Target: a mean nearest-neighbour distance of 2.6873 Å within 0.0020 Å for Cd2TeSe (R3m). Variable: biaxial strain in the (0001) plane. Calculations: PET-OMat-S+D3(BJ), UPET 0.3.1. The admissible settings are -2.4, -1.2, 0, +1.2 and +2.4 %, and no others.

First result, at 0 %, is 2.6956 Å. The value so far is too high. Since stretching a crystal usually moves its atoms apart, the next setting is -1.2 %, on the side this indicates. It gives 2.6860 Å. The target is 2.6873 Å, and this result is within the tolerance. Total: two runs.